The defect formation energy was to come to 5.53 eV, within 0.20 eV, for one of 11 xenon interstitials. The candidates were calculated singly with r2SCAN in VASP.

The candidates, with their maximum shift of a host atom from earlier calculations, were as follows.

```
candidate	crystal structure	defect	max. shift of a host atom (Å)
Ag3AsO4	P-43n	Xe interstitial, cell of 33 atoms	0.998
CdO	wurtzite	Xe interstitial, cell of 37 atoms	1.587
ScAl2GaSe6	R3	Xe interstitial, cell of 41 atoms	2.972
Zn2Cd2SeS3	P3m1	Xe interstitial, cell of 33 atoms	1.601
NaYbS2	R-3m	Xe interstitial, cell of 29 atoms	2.202
HfWO5	C2/m	Xe interstitial, cell of 29 atoms	0.390
Si3Sn3N8	Pm	Xe interstitial, cell of 29 atoms	0.394
Si13Sn	R3	Xe interstitial, cell of 43 atoms	1.582
HfTi3O8	C222	Xe interstitial, cell of 37 atoms	1.489
Y5Ge3	P6_3/mcm	Xe interstitial, cell of 33 atoms	0.355
Si7Ge	P3m1	Xe interstitial, cell of 33 atoms	1.591
```

Among xenon interstitials, earlier results had shown that the defect formation energy was mostly higher where the maximum shift of a host atom was larger. The candidates were picked with this in mind.

1. The Xe interstitial in Si3Sn3N8 came first and gave a defect formation energy of 4.17 eV.
2. Since the value fell short of the target, the Xe interstitial in Ag3AsO4, with its larger maximum shift of a host atom of 0.998 Å, was taken next, giving 4.07 eV.
3. With the Xe interstitial in Ag3AsO4, the result moved away from the target despite its maximum shift of a host atom. The rule of thumb did not hold here, and the search went on. Since the value fell short of the target, the Xe interstitial in Zn2Cd2SeS3, with its larger maximum shift of a host atom of 1.601 Å, was taken next, giving 5.53 eV.

This one fell within the tolerance and was taken as the result of the search for 5.53 eV.